# Finding a given band gap among crystals of space group P-4m2

The target is a band gap of 0.480 eV, within 0.090 eV, among 12 crystals of space group P-4m2. Each candidate's band gap is calculated in turn with PBEsol in VASP.

Earlier calculations already give the formation energy of every candidate. They are listed below.

<table>
<tr><th>candidate</th><th>formation energy (eV/atom)</th></tr>
<tr><td>ZnHgS2</td><td>-0.4770</td></tr>
<tr><td>Al2Ga2Sb3N</td><td>0.1095</td></tr>
<tr><td>ScGa5N6</td><td>-0.7689</td></tr>
<tr><td>Si14GePb</td><td>0.0907</td></tr>
<tr><td>ZrHfSn2O8</td><td>-2.6249</td></tr>
<tr><td>ZrHfSe4</td><td>-1.0678</td></tr>
<tr><td>Al3CuAs2S2</td><td>-0.5999</td></tr>
<tr><td>SiSn3O8</td><td>-1.6271</td></tr>
<tr><td>Mn3Co3Sn2</td><td>0.0847</td></tr>
<tr><td>Si11Sn</td><td>0.0515</td></tr>
<tr><td>Hf3TiO8</td><td>-3.4637</td></tr>
<tr><td>Hg4Te3Se</td><td>-0.1484</td></tr>
</table>

Among crystals of space group P-4m2, a higher formation energy has mostly gone with a smaller band gap in earlier results. That guided the choice here.

The first candidate is ZrHfSn2O8, with a band gap of 3.206 eV. That is too high, so the next candidate has a higher formation energy: Al2Ga2Sb3N, at 0.1095 eV/atom. It gives 0.000 eV. The linear estimate from the last two results is a formation energy of about -0.2999 eV/atom. The closest remaining candidate is Hg4Te3Se, at -0.1484 eV/atom, giving 0.000 eV. The result is below the target, so I took Al3CuAs2S2, with a lower formation energy of -0.5999 eV/atom. It gives 1.144 eV. A linear estimate through the last two results puts the formation energy at about -0.3378 eV/atom. The nearest remaining crystal, ZnHgS2 at -0.4770 eV/atom, gives 0.481 eV. This crystal is the one being sought, so the search ends after five runs.